## The Debye temperature of crystals that contain indium and the selection of a candidate

This section seeks, among 14 crystals that contain indium, one whose Debye temperature is 363.3 K within 10.0 K. Each candidate is calculated in turn with MACE-MPA-0 in MACE. Listed in the following table is the mean nearest-neighbour distance of each candidate, as obtained in earlier calculations.

| candidate | structure | mean nearest-neighbour distance (Å) |
|---|---|---|
| AlGaInSb3 | Cm | 2.712 |
| In2Ag3BiO6 | C2/m | 2.155 |
| GaIn3Sb3P | Pm | 2.650 |
| MgIn3 | Cu3Au type | 3.288 |
| In4SbAs2P | I-4 | 2.654 |
| MgAlInO4 | Imma | 1.995 |
| GaInSb2 | P3m1 | 2.741 |
| GaIn3Sb3P | Amm2 | 2.696 |
| Al3In2SbAs4 | Cm | 2.530 |
| Ga2In5Sb7 | R3m | 2.787 |
| AlGa2In2Sb3As2 | Cm | 2.589 |
| In2CuGeO6 | P-6m2 | 1.972 |
| Y3ScGaInN6 | Cm | 2.258 |
| Al2Ga3InSb6 | P3m1 | 2.698 |

Earlier results for crystals that contain indium show that those with a larger mean nearest-neighbour distance mostly have a lower Debye temperature. This guides the choice among the candidates.

For Ga2In5Sb7, the first candidate, the Debye temperature comes out as 192.0 K. Since the value is too low, a crystal with a smaller mean nearest-neighbour distance is chosen next. This is Y3ScGaInN6, with 2.258 Å, and it gives 444.5 K. The last two results, joined by a straight line, point to a mean nearest-neighbour distance of about 2.428 Å. With 2.530 Å, Al3In2SbAs4 comes closest of the remaining candidates. Its result is 261.7 K. Taken together, the three runs narrow the expected mean nearest-neighbour distance of the wanted crystal to the range between 2.258 Å and 2.530 Å, with 363.3 K as the aim. None of the candidates not yet tried lies in that range, so the search stops here. The closest value obtained was 444.5 K, for Y3ScGaInN6.